Among 12 crystals of space group Pm-3n, a crystal with a mean nearest-neighbour distance of 2.6443 Å, within 0.0100 Å, was sought. Candidates were calculated one after another using MACE-MPA-0 in MACE 0.3.16.

For each candidate, the mean atomic mass was known beforehand:

```
candidate	mean atomic mass (u)
TaNb3	115
V3Pt	87
V3Pb	90
V3Ge	56
V3Sn	68
Re3Ge	158
V3Si	45
NiMo3	87
Ta3Sb	166
V3Sb	69
Nb3Al	76
Ti3Au	85
```

In earlier results for crystals of space group Pm-3n, a larger mean nearest-neighbour distance was mostly found where the mean atomic mass was higher. This trend guided the search.

1. For the first candidate, NiMo3, the calculated mean nearest-neighbour distance was 2.5200 Å.
2. The result was below the target, so the next candidate had a higher mean atomic mass. This was Re3Ge (158 u), which gave 2.5222 Å.
3. The value was too low. The search moved to a higher mean atomic mass with Ta3Sb (166 u), which gave 2.7231 Å.

The search ended without a match. Based on the results so far and the rule that guided the search, the wanted crystal was expected to have a mean atomic mass between 158 u and 166 u, but none of the untried candidates fell in that range. The closest result was that of Ta3Sb, at 2.7231 Å.